Finding a wanted formation energy among crystals that contain platinum

The aim is to find, among 16 crystals that contain platinum, a crystal whose formation energy is −0.8678 eV/atom within 0.0400 eV/atom. We use PBE in GPAW 26.7.0 and calculate one candidate at a time. The table below lists the volume per atom of each candidate, taken from earlier calculations.

```
candidate,structure,volume per atom (Å³)
Al7Co4Pt,Pmmm,15.15
Ni3Pt,P-6m2,12.46
AlPtIr,P3m1,14.72
Pt2SiGe,P2_1/m,16.17
CoNiPt2,Cmmm,13.48
YPtBi,half-Heusler,25.50
CoPtRuSi6,I4mm,14.81
K2Pt4Se3S3,Cm,25.29
ScZrPt4,F-43m,17.68
Ni3PtGe4,Pm,14.53
ZrPtSi,Pnma,16.55
HfPtSi2,Pmma,16.46
BaPtGe,P2_13,26.77
Ni3Pt5Si6Ge2,Pm,14.59
Pt3W,I4/mmm,15.48
Fe5Co3Pt2,P4/mmm,12.60
```

Among crystals that contain platinum, a larger volume per atom has in earlier results mostly gone with a lower formation energy, and we use this to pick the next candidate. First we calculate Pt3W and obtain −0.2409 eV/atom. Since the value is too high, we move to K2Pt4Se3S3, which has a larger volume per atom (25.29 Å³). The result is −0.6632 eV/atom. This is too high, so we go to a crystal with a larger volume per atom: BaPtGe, whose volume per atom is 26.77 Å³. It gives −0.8884 eV/atom. This crystal meets the target of −0.8678 eV/atom, so the search stops after three runs.